Strain along [100] under uniaxial stress as a control on the minimum direct gap of SiO2 (rutile)

Which strain along [100] under uniaxial stress gives SiO2 (rutile) a minimum direct gap of 6.151 eV, within 0.020 eV? We answer this with r2SCAN calculations in Quantum ESPRESSO. Before these calculations, we relax the crystal structures with PBEsol. We treat the settings as a discrete list: -3, -1.5, 0, +1.5 and +3 %. A run at any value outside this list is not possible.

The first run, at 0 %, gives 6.058 eV. That is too low, and one run does not show which way to go, so we try +3 %. It gives 5.941 eV.

We fit a straight line to the last two runs and read off about -2.4 %. The run at -3 %, nearest to that, gives 6.268 eV. A linear estimate from the last two runs points to about -0.9 %. We run at -1.5 %, the closest setting we have, and get 6.151 eV. That value lies close enough to the target, 6.151 eV, and we stop after four runs.